Calculations with UPET at the PET-OMat-S level are employed to determine the biaxial strain in the (001) plane at which the in-plane stress of VC (rock salt) equals 5.85 GPa within 1.00 GPa. Calculations are available only at -2, -1, +1 and +2 %, so the answer has to be drawn from these settings.

The search begins at -1 %, where the result is -6.74 GPa. The result so far was too low, and since more stretching needs more tensile stress, the next run used +1 %, which gave 6.55 GPa. This lies within the tolerance, and the search ended there.